Finding the biaxial strain in its plane that gives Sn2SeS (single layer) the wanted electron affinity

Task: find the biaxial strain in its plane at which the electron affinity of Sn2SeS (single layer) reaches 3.507 eV, within 0.005 eV. We answer this with PBEsol calculations in VASP. Only the settings 0, +0.75, +1.5 and +2.25 % can be used for the runs.

We start at 0 %. The result is 3.399 eV. Our first run took an end setting. The value came out too low. So we can only move in one direction. We try +0.75 % and get 3.409 eV. The last step went the right way, but not far enough. We go further, to +1.5 %. This gives 3.459 eV. A linear estimate from the last two runs gives about +2.22 %. The nearest setting available is +2.25 %. There we get 3.505 eV. We are close enough to 3.507 eV now, so we stop. In total we made four runs.